Which of the crystals of space group I-4m2 has the wanted mean nearest-neighbour distance

The task is to find which of 13 crystals of space group I-4m2 has a mean nearest-neighbour distance of 2.624 Å, within 0.040 Å. We calculate the mean nearest-neighbour distance for one candidate at a time with vdW-DF-C09 in SIESTA. The table below lists the mean atomic mass of each candidate, which is already known.

```
candidate   mean atomic mass (u)
ZrGeO4                     37.98
VInSi2O8                   29.16
Si4SnC5                    29.11
Si4GeC5                    24.50
VWO4                       49.80
Al2CuAsSe2                 58.40
InSi2SbO8                  35.06
BaMnIrAs2                 106.87
GaIn2AsP2                  72.71
NbWO4                      56.79
TaWO4                      71.46
Zn3Te2Se                   88.39
Zn2HgTe3                  119.02
```

Earlier results for crystals of space group I-4m2 show that those with a higher mean atomic mass mostly have a larger mean nearest-neighbour distance. We use this to guide the choice.

First we calculate InSi2SbO8 and get 1.732 Å.

To bring the result up, we choose BaMnIrAs2, whose mean atomic mass of 106.87 u is higher. Its result is 2.640 Å.

Its value is close enough to 2.624 Å, which makes it the crystal we wanted. The search took two runs.